Using rev-vdW-DF2 in CP2K, the minimum direct gap of 10 crystals of space group Pm is calculated one candidate at a time until one lies within 0.04 eV of 0.29 eV.

Earlier calculations give the formation energy for every candidate, as shown in the following table.

| candidate | formation energy (eV/atom) |
|---|---|
| SnPb3Te2Se2 | -0.4945 |
| WMo3Te6Se2 | -0.2242 |
| WSeS | -0.7695 |
| GaAl3N4 | -1.3618 |
| Ge2Sn2TeSe3 | -0.3026 |
| GeBiSbTe4 | -0.1551 |
| Mo4TeSe4S3 | -0.7220 |
| Sc3GaN4 | -1.5983 |
| Pb4Te2SeS | -0.4989 |
| LiAuH2S2 | -0.3687 |

Among crystals of space group Pm, a higher formation energy has mostly gone with a smaller minimum direct gap in earlier results, and the search uses this as a guide.

1. The first candidate is WMo3Te6Se2, with a minimum direct gap of 0.85 eV.
2. The value is too high, so we turn to GeBiSbTe4, whose formation energy is higher at -0.1551 eV/atom. Its result is 0.32 eV.

The crystal matches the target value 0.29 eV within the tolerance, which ends the search.